### A crystal with the target longitudinal speed of sound among crystals of space group P-43m

The aim of this search is a longitudinal speed of sound of 7.95 km/s within 0.20 km/s among 12 crystals of space group P-43m. The longitudinal speed of sound of each candidate was calculated individually with PBEsol in VASP 6.6.1.

Earlier calculations provide the volume per atom for each candidate, as listed in the following table.

<table>
<tr><th>candidate</th><th>volume per atom (Å³)</th></tr>
<tr><td>Al4SbP3</td><td>22.448</td></tr>
<tr><td>B4PN3</td><td>7.273</td></tr>
<tr><td>Li4Mg4Bi3As</td><td>23.933</td></tr>
<tr><td>CuAg3I4</td><td>31.533</td></tr>
<tr><td>NbV3Fe4Sb4</td><td>16.001</td></tr>
<tr><td>Al4Sb3As</td><td>27.632</td></tr>
<tr><td>In4AsP3</td><td>26.075</td></tr>
<tr><td>Ga4Sb3P</td><td>26.262</td></tr>
<tr><td>CdHg3S4</td><td>25.352</td></tr>
<tr><td>SiSn3C4</td><td>14.329</td></tr>
<tr><td>Na7LiSe4</td><td>24.969</td></tr>
<tr><td>Li4Al4SiGe3</td><td>17.459</td></tr>
</table>

In earlier results for crystals of space group P-43m, the ones whose volume per atom is larger mostly have a longitudinal speed of sound that is lower. This trend, which I apply only within crystals of space group P-43m, guided the choice.

Starting with Ga4Sb3P, I obtain 4.39 km/s.

Since the result falls short of the target, the next candidate has a smaller volume per atom. I took Li4Al4SiGe3 (17.459 Å³) and obtained 6.57 km/s.

Drawing a straight line through the two most recent results gives a volume per atom of roughly 11.886 Å³. I therefore calculated SiSn3C4 (14.329 Å³), the nearest candidate left, and obtained 6.80 km/s.

To raise the result, I turned to B4PN3, which has a smaller volume per atom of 7.273 Å³. Its result is 13.96 km/s.

The closest value I obtained was 6.80 km/s, for SiSn3C4. Taken together with the rule used to guide the search, the results so far place the volume per atom of the wanted crystal between 7.273 Å³ and 14.329 Å³. Because none of the remaining untried candidates lies in that window, the search ends here without a match.